# Determination of the pressure that gives AlAsO3 (R3m) a specified band gap

The question considered here is the pressure at which AlAsO3 (R3m) attains a band gap of 3.751 eV, with a tolerance of 0.008 eV. Calculations with PBE, carried out in GPAW 26.7.0, are used to answer it. Calculations are available only at 0, 1.5, 3, 4.5 and 6 GPa.

The search begins at 0 GPa, where the result is 3.795 eV.

A value that is too high at the very edge of the range leaves only one direction open. Accordingly, 1.5 GPa is tried next, with a result of 3.754 eV.

This is within the tolerance of the target, and the search ends here.